At what biaxial strain in the (0001) plane does the mean nearest-neighbour distance of Ge (P6_3/mmc) reach 2.47 Å, within 0.01 Å? Calculations with PBE in GPAW answer this. Runs are available only at -4.5, -3, -1.5 and 0 %.

At 0 %, the first result is 2.49 Å. The last result was too high. The choice of the next setting follows from the fact that stretching a crystal usually moves its atoms apart. That setting is −1.5 %. It yields 2.47 Å. This lies close enough to the target of 2.47 Å. The search stops after two runs.